Our task is to find, among 11 crystals that contain sulfur, a crystal whose minimum direct gap equals 0.30 eV within 0.04 eV. Calculations with rVV10 in VASP are carried out for one candidate at a time. We begin from the values of volume per atom found in earlier calculations, which are given for each candidate in the table.

```
candidate,structure,volume per atom (Å³)
SnS2,R-3m,23.6
Pb2SO,P-4m2,23.7
NiPS3,C2/m,18.9
ZrS2,P6_3mc,23.3
W3MoSe2S6,P3m1,19.3
ZnSnS2,P-6m2,27.9
GaSBr,Pmmn,23.6
SbTeS2,P1,28.4
Ge4TeSeS2,Pm,25.0
PbBi2Te2S2,R-3m,31.4
MoS2,R3m,18.4
```

For crystals that contain sulfur, earlier results indicate that the minimum direct gap is mostly smaller where the volume per atom is larger. The choice of candidate is guided accordingly.

For ZrS2, the first candidate, the minimum direct gap is found to be 1.44 eV. This is too high, so a crystal with a larger volume per atom is taken next: PbBi2Te2S2, with a volume per atom of 31.4 Å³. It gives 0.27 eV. This meets the requirement, and the search is complete after two runs.